Find the strain along [111] under uniaxial stress at which BP (zinc blende) has a maximum zone-centre phonon frequency without LO shift of 774.67 cm⁻¹, within 1.00 cm⁻¹. The runs use GFN1-xTB in tblite. The available settings are limited to -1.5, 0, +1.5 and +3 %.

Start at 0 %: the result is 783.05 cm⁻¹.

Too high. A single run does not tell the direction, so we try +1.5 % as well and get 779.31 cm⁻¹.

A straight line through the last two runs reaches the target at about +3.4 %. The nearest available setting is +3 %, which gives 774.97 cm⁻¹.

This is within the tolerance, and the search stops here, after three runs.